## Tuning the density of Al3In2P5 (Imm2) by biaxial strain in the (100) plane

The question is at which biaxial strain in the (100) plane the density of Al3In2P5 (Imm2) reaches 3.520 g/cm³, within 0.009 g/cm³. I answer it with PET-OMAD-S+D3(BJ) calculations in UPET 0.3.1. The set of settings I can compute is fixed to -2, -1, 0, +1 and +2 %, and no other setting can be checked.

I start at +2 %. The result is 3.473 g/cm³. The result so far is too low. Since stretching a crystal usually lowers its density, I move to 0 %, which gives 3.563 g/cm³. I estimate the target at about +1.0 % with a straight line through the previous two runs. Running at +1 %, the nearest setting, I obtain 3.519 g/cm³. With this the target is met, and I close the search after three runs.